Using MACE with MACE-MPA-0, runs at several settings were made to find the strain along [001] under uniaxial stress at which the density of Al6CoRh3Ru2 (Pmmm) is 7.72 g/cm³, within 0.01 g/cm³. Only the settings -3, -2, -1 and 0 % were available for the runs.

I started with a run at 0 %, which gives 7.64 g/cm³. Physics gives a clear hint here: stretching a crystal usually lowers its density. With the value too low, the next setting to try was -1 %, and it produced 7.68 g/cm³. A linear estimate from the last two runs puts the target near -2.0 %, so I chose the nearest available setting, -2 %, where the result is 7.72 g/cm³. Since this result lies within the tolerance, the search was complete after three runs.